## Thickness of a hydrogen-capped film with (110) faces as a control on the electron affinity of SiSn (zinc blende)

For SiSn (zinc blende), the goal is an electron affinity of 3.264 eV within 0.020 eV, and the thickness of a hydrogen-capped film with (110) faces that gives it is sought through PBE calculations in SIESTA 5.4.2. Only the settings 6.4, 8.5, 10.6 and 12.7 Å were available for the runs.

Starting at 8.5 Å, the calculation gives 3.394 eV. The result lies above the target. To find out which way to move, the next run is made at 12.7 Å, which gives 3.587 eV. Moving the wrong way, the value drifted from the target, so the search turns to 6.4 Å, which gives 3.275 eV. Here the target of 3.264 eV is met within the tolerance, after three runs in total.